# Finding the biaxial strain in the (001) plane that gives SiSn3C4 (P-43m) a chosen density

Let me now determine at which biaxial strain in the (001) plane the density of SiSn3C4 (P-43m) equals 6.20 g/cm³ to within 0.01 g/cm³. I calculate it with PBEsol, running GPAW 26.7.0. Runs are possible at -0.5, 0, +0.5 and +1 %, and at no other settings.

My first calculation is at +0.5 %. It gives 6.24 g/cm³. The value so far is too high. Since stretching a crystal usually lowers its density, I move to +1 %, which gives 6.21 g/cm³. That is within the tolerance, so I stop here.